Adjusting biaxial strain in the (0001) plane to reach a target density in InAlSb2 (P3m1)

Calculations at the PBEsol level in VASP 6.6.1 are used here to find at which biaxial strain in the (0001) plane the density of InAlSb2 (P3m1) equals 5.020 g/cm³, within 0.005 g/cm³. We can run the calculations at -1.5, -1, -0.5 and 0 %, and at no other settings.

At -1 %, the first result is 5.088 g/cm³. The value so far is too high. Because stretching a crystal usually lowers its density, the next run uses 0 %, which gives 5.017 g/cm³. This lies within the tolerance, so the search ends here. An interpolation between the runs gives about -0.042 % for exactly 5.020 g/cm³.